The question here is which of 13 crystals of three elements has a minimum direct gap of 5.499 eV, within 0.200 eV. We calculate the minimum direct gap for one candidate at a time with HSE06 in VASP 6.6.1. The table below lists the formation energy for each candidate, as found in earlier calculations.

```
candidate          formation energy (eV/atom)
Zn2SnO4 (Cmmm)                        -1.5764
CsNa2Bi (Heusler)                     -0.3990
Ca5TeSe4 (I4/m)                       -2.1196
MgZn3Se4 (Cm)                         -0.9950
CaNiO2 (Cmcm)                         -2.0861
Ba2HfSe4 (I4/mmm)                     -1.9719
ZrSiS4 (I4_1/amd)                     -1.1260
MgHgS2 (R-3m)                         -0.8282
InBiO3 (R3c)                          -1.3837
LaNbO4 (C2/c)                         -3.3423
InBN2 (R3m)                            0.1543
SrCaO2 (R-3m)                         -2.8888
Na3PSe4 (I-43m)                       -0.8579
```

For crystals of three elements, earlier results suggest that the formation energy and the minimum direct gap tend to move in opposite directions: a higher formation energy mostly means a smaller minimum direct gap. That guides which candidate to try. The first candidate, Ba2HfSe4, gives 1.365 eV. The result is below the target, so we move to a lower formation energy and try LaNbO4, at -3.3423 eV/atom. It gives 5.541 eV. This one is close enough to 5.499 eV: LaNbO4 gives 5.541 eV. That makes two runs altogether.